### Target shear modulus: a search through crystals that contain magnesium

Task: find which of 9 crystals that contain magnesium had a shear modulus of 36 GPa, within 1 GPa. The shear modulus was calculated with MACE-MPA-0 in MACE, one candidate at a time.

The table below records the mean nearest-neighbour distance of the candidates, taken from earlier calculations.

```
candidate  structure  mean nearest-neighbour distance (Å)
MgZn3CdO5         Cm                                 2.02
MgCdTe2        P-3m1                                 3.02
MgCuO2         P-4m2                                 1.97
MgHg4S5          R3m                                 2.56
MgAg       CsCl type                                 2.89
MgBi2O6         Cmmm                                 2.12
Li3Mg2          C2/m                                 2.96
Mg2ZnPt3        R-3m                                 2.66
LiMg2Ag3       P-3m1                                 2.83
```

The next candidate was chosen using earlier results for crystals that contain magnesium, in which a larger mean nearest-neighbour distance mostly came with a lower shear modulus.

First candidate: MgAg. Its shear modulus came out as 23 GPa. The last result was below the target. Next was MgHg4S5, chosen for its smaller mean nearest-neighbour distance of 2.56 Å, and it gave 15 GPa. The run on MgHg4S5 did not follow the rule of thumb and took the result away from the target. Other factors besides the mean nearest-neighbour distance were at work. The search went on. To bring the value up toward the target, a smaller mean nearest-neighbour distance was tried: MgCuO2, at 1.97 Å, which gave 35 GPa. Its result lay within the tolerance, so this was the crystal looked for. The search ended after three runs.